We look for the pressure that brings the mean nearest-neighbour distance of Ta4PtSnC4 (P3m1) to 2.1568 Å, to within 0.0007 Å, with LAK calculations run in VASP. The available settings are 0, 1.5, 3 and 4.5 GPa, and no others.

A first calculation at 0 GPa yields 2.1616 Å. The current result is too high. Because pressure usually brings the atoms closer together, the step goes to 1.5 GPa. It gives 2.1564 Å. The result is close enough to 2.1568 Å, and the search ends here.